## Dependence of the mean nearest-neighbour distance of NbN (WC type) on the biaxial strain in the (10-10) plane

Calculations with PET-OMat-S, performed in UPET, are used to find the biaxial strain in the (10-10) plane at which NbN (WC type) has a mean nearest-neighbour distance of 2.255 Å, allowing a deviation of 0.002 Å. Calculations are available only at the settings -2.4, -1.2, 0, +1.2 and +2.4 %.

The initial run is made at 0 % and gives 2.247 Å. At this stage the value was too low. It is known that stretching a crystal usually moves its atoms apart. The search therefore turned to +2.4 %, and the result was 2.259 Å. The last two results, joined by a straight line, point to about +1.6 %. Since the nearest available setting is +1.2 %, the next run is made there. It gives 2.254 Å. This is close enough to the target of 2.255 Å, and the search stops.